# Selecting from crystals that contain gallium by formation energy

Which of 11 crystals that contain gallium has a formation energy of -1.621 eV/atom, within 0.060 eV/atom? The formation energy is calculated for one candidate at a time with PBEsol in VASP 6.6.1.

Values of the volume per atom, known from earlier calculations, are listed for all candidates below.

| candidate | structure | volume per atom (Å³) |
|---|---|---|
| GaBSb2 | P3m1 | 22.9 |
| GaTlCu2S4 | I-42m | 19.9 |
| GaFeP2O6 | R3m | 12.6 |
| GaIn3Sb2P2 | Fmm2 | 28.2 |
| Al3Ga3As2N4 | Pmm2 | 14.1 |
| AlGaCu2O4 | Pc | 11.3 |
| Ga5As2P2N | R3m | 19.3 |
| Zr3GaMo3Sn | R3 | 17.9 |
| AlGa3As2N2 | Cm | 16.6 |
| Ga2InAsN2 | Cm | 15.9 |
| Ga2CdSe4 | Aem2 | 25.2 |

For crystals that contain gallium, previous results indicate that the formation energy is mostly higher where the volume per atom is larger. The choice of candidates is guided accordingly.

The search starts with GaFeP2O6, and the result is -1.553 eV/atom. Since the value exceeds the target, the next candidate has a smaller volume per atom. This is AlGaCu2O4 (11.3 Å³), which yields -1.592 eV/atom. The result for AlGaCu2O4, -1.592 eV/atom, is within tolerance, completing the search after two runs.